Maximum atomic spin moment of Mn2As (P4/nmm) as a function of strain along [110] under uniaxial stress

Question: at which strain along [110] under uniaxial stress does the maximum atomic spin moment of Mn2As (P4/nmm) reach 2.769 μB, within 0.007 μB? We answer this with PBEsol calculations in GPAW. Runs can be done at -2.4, -1.2, 0, +1.2 and +2.4 % and nowhere else. Any answer has to come from one of these settings.

At 0 %, the first calculation gives 2.810 μB.
The value is above the target. To find the direction, a second run is made at +1.2 %. The result is 2.839 μB.
From a linear estimate, the target lies at about -1.7 %. We pick -1.2 %, the nearest available setting, and get 2.771 μB.
That is close enough to 2.769 μB. We stop after three runs.